**Which of the crystals that contain gallium came closest to the wanted effective electron mass**

In this example we had 13 crystals that contain gallium and wanted to find one with an effective electron mass of 0.57 mₑ, within 0.02 mₑ. We calculated the effective electron mass with PBEsol+D3 in SIESTA 5.4.2, one candidate at a time. Before these calculations, the crystal structures had been relaxed with PBEsol.

We began by looking up the band gap of each candidate, which earlier calculations had already provided. These values are collected here.

| candidate | structure | band gap (eV) |
|---|---|---|
| LaGaO3 | cubic perovskite | 3.314 |
| Ga5InP6 | R3 | 1.228 |
| AlGaInAs3 | Cm | 0.671 |
| GaAlN2 | P3m1 | 2.943 |
| Al2GaSbP2 | Cm | 0.729 |
| AlGa2N3 | I-4m2 | 2.495 |
| Al3Ga2Sb4As | R3m | 0.332 |
| Ga2CdSe4 | I-4 | 1.487 |
| AlGa5As4P2 | R3 | 0.907 |
| AlGa2As2P | P3m1 | 1.156 |
| LuGa2InO6 | R3 | 2.416 |
| AlGaS3 | Cm | 1.192 |
| Ga5InN6 | R3 | 1.435 |

Our choice was guided by earlier results for crystals that contain gallium. In those, a larger band gap had mostly come with a larger effective electron mass.

The first candidate was GaAlN2, and its effective electron mass came out as 0.23 mₑ.

Too low. We moved to a crystal with a larger band gap and chose LaGaO3, at 3.314 eV. Its result was 0.56 mₑ.

Since this matched the target of 0.57 mₑ closely enough, we had found the crystal we wanted.